Target: a maximum zone-centre phonon frequency without LO shift of 1143.5 cm⁻¹ for SiO2 (P3_121), within 0.5 cm⁻¹. The setting varied is biaxial strain in the (0001) plane, and each run is carried out with PBEsol in VASP 6.6.1. Runs are possible at -1, 0, +1 and +2 % and at no other setting.

We start at 0 %, which gives 1140.3 cm⁻¹. The result falls short of the target. To establish the direction, a further run is made at +2 %, returning 1146.8 cm⁻¹. Drawing a straight line through the two most recent points suggests about +1.0 %. The closest setting that can be used is +1 %, yielding 1143.3 cm⁻¹. The result is close enough to 1143.5 cm⁻¹, and the search stops here after three runs.